How to pick, from films with (11-20) faces, a crystal with a given surface energy

The task is to pick out, from 10 films with (11-20) faces, one that has a surface energy of 1.2 J/m² within 0.1 J/m². We calculate the surface energy for a single candidate at a time with PET-OMAD-S, run in UPET. Earlier calculations have already provided the mean nearest-neighbour distance for every candidate, as shown in the table below.

| candidate | crystal structure | film | mean nearest-neighbour distance (Å) |
|---|---|---|---|
| ZnCdTe2(11-20) | P3m1 | 4.5 Å | 2.616 |
| ZnSiN2(11-20) | R3m | 4.6 Å | 1.743 |
| AlGaAsN(11-20) | R3m | 3.5 Å | 1.973 |
| YGa2(11-20) | P6/mmm | 6.4 Å | 2.692 |
| ZrSiC2(11-20) | R3m | 9.9 Å | 1.936 |
| Zn2CdSe3(11-20) | P3m1 | 6.2 Å | 2.430 |
| MgCdTe2(11-20) | R3m | 7.0 Å | 2.753 |
| Nb3VC2(11-20) | P3m1 | 9.3 Å | 2.073 |
| LiMoC2(11-20) | R-3m | 7.7 Å | 1.936 |
| YAlO3(11-20) | R-3c | 7.9 Å | 1.931 |

Earlier work on films with (11-20) faces shows a trend that helps here, since a larger mean nearest-neighbour distance tends to come with a lower surface energy. Following this trend, we can pick the next candidate more sensibly. For ZnSiN2(11-20), the first candidate, the result is 1.5 J/m². To bring the value down toward the target, we pick a crystal with a larger mean nearest-neighbour distance, namely YAlO3(11-20) with 1.931 Å. It yields 1.4 J/m². Since the result is too high, the next candidate should have a larger mean nearest-neighbour distance. AlGaAsN(11-20), at 1.973 Å, gives 0.3 J/m². The result is too low. Following our rule, we turn to ZrSiC2(11-20), which has a smaller mean nearest-neighbour distance of 1.936 Å, and obtain 1.2 J/m². This crystal therefore meets the target of 1.2 J/m² within the tolerance, and the search stops after four runs.